**Tuning the strain normal to the plane of LiAsF6 (R-3) through the biaxial strain in the (0001) plane**

The question here is which biaxial strain in the (0001) plane brings the strain normal to the plane of LiAsF6 (R-3) to -0.82 % within 0.08 %. It is answered with r2SCAN calculations in VASP. At settings other than -1.6, -0.8, +0.8 and +1.6 %, no runs could be done.

A first run at +0.8 % results in -0.42 %. Up to this point the value was too high. It is known that a crystal that is stretched in a plane usually gets thinner across it, so the search moved to +1.6 % and obtained -0.83 %. This meets the target within the tolerance, which ended the search. Exactly -0.82 % would lie at about +1.580 %, based on interpolation between the runs.